Using the unnamed code and r2SCAN, the elastic constant C13 of 15 crystals that contain bismuth is calculated one candidate at a time until a value of 101.50 GPa within 4.00 GPa is found. Earlier calculations give the formation energy of every candidate, as listed in the following table.

```
candidate   structure  formation energy (eV/atom)
Sr2SnBiP2        P4mm                       −0.82
CuBiO2           R-3m                       −0.88
Na6BiSb         P-6m2                       −0.54
BiVO4          P4/nbm                       −2.06
Gd4BiSbO4      P4/mmm                       −2.87
Li2MgBi        P4/mmm                       −0.39
ScAlBi2O6       P-6m2                       −2.25
LuScAlBiO6         R3                       −2.94
Al3BiO6            R3                       −2.64
Ca4BiPO          I4mm                       −1.81
Al2BiAs          P3m1                       −0.23
NaMgBi         P4/nmm                       −0.53
Ca4BiSbO         I4mm                       −1.80
Ca4BiAsO         I4mm                       −1.84
Al2InBiAs2       P3m1                       −0.28
```

A trend is known from earlier results for crystals that contain bismuth: a higher formation energy mostly goes with a lower elastic constant C13. It is applied here to guide the choice.

For Ca4BiPO, the first candidate, an elastic constant C13 of 24.93 GPa is obtained.

As the last value lies below the target, LuScAlBiO6, with a lower formation energy of −2.94 eV/atom, follows. It yields 100.40 GPa.

The target of 101.50 GPa is met, so this is the crystal that was looked for.